### Target product of resistivity and mean free path within crystals of space group R-3m that contain carbon

Among 12 crystals of space group R-3m that contain carbon, one with a product of resistivity and mean free path of 10.995 ×10⁻¹⁶ Ω m² within 0.200 ×10⁻¹⁶ Ω m² is sought. PBEsol calculations in GPAW, one candidate at a time.

The Fermi velocity of the candidates, from earlier calculations:

| candidate | mean Fermi velocity (×10⁵ m/s) |
|---|---|
| Zr2C | 3.96 |
| ZrVC2 | 4.04 |
| ZrAlC2 | 4.45 |
| TiVC2 | 4.13 |
| Ti2C | 2.95 |
| HfNbC2 | 6.48 |
| Hf2BC | 5.95 |
| Sc2C | 1.88 |
| TiNbC2 | 6.22 |
| Ta2C | 3.83 |
| Hf2C | 3.88 |
| Hf2CN | 9.10 |

Among crystals of space group R-3m that contain carbon, those with a higher Fermi velocity have mostly had a smaller product of resistivity and mean free path in earlier results, which guides the search.

1. First candidate: TiNbC2, 9.955 ×10⁻¹⁶ Ω m².
2. Since the result falls short, the next pick has a lower Fermi velocity: Hf2BC at 5.95 ×10⁵ m/s, yielding 10.491 ×10⁻¹⁶ Ω m².
3. Since the target is undershot, the next candidate is TiVC2, whose Fermi velocity is lower at 4.13 ×10⁵ m/s, and it returns 10.460 ×10⁻¹⁶ Ω m².
4. For TiVC2 the value went the wrong way, so Fermi velocity is not the only factor. Continuing. Since the target is undershot, the next candidate is Ta2C, whose Fermi velocity is lower at 3.83 ×10⁵ m/s, and it returns 11.101 ×10⁻¹⁶ Ω m².

Match found after four runs: this crystal meets 10.995 ×10⁻¹⁶ Ω m² within tolerance.